Search over pressure for the target change in volume per atom of Co11Rh (Pmm2)

The question is which pressure gives Co11Rh (Pmm2) a change in volume per atom of −5.48 %, within 0.20 %. It was answered by calculations with PBEsol in VASP. Calculations are available only at the following settings: 5, 10, 15 and 20 GPa.

Starting from 20 GPa, the first result is −6.86 %.
The first run sat at one end of the available settings and its value came out too low. That leaves only the settings on one side, so the next run uses 10 GPa, which gives −3.78 %.
From the last two runs, a linear estimate places the target at about 15.5 GPa. At 15 GPa, the closest available setting, the result is −5.39 %.
That is close enough to the target of −5.48 %, and the search ends.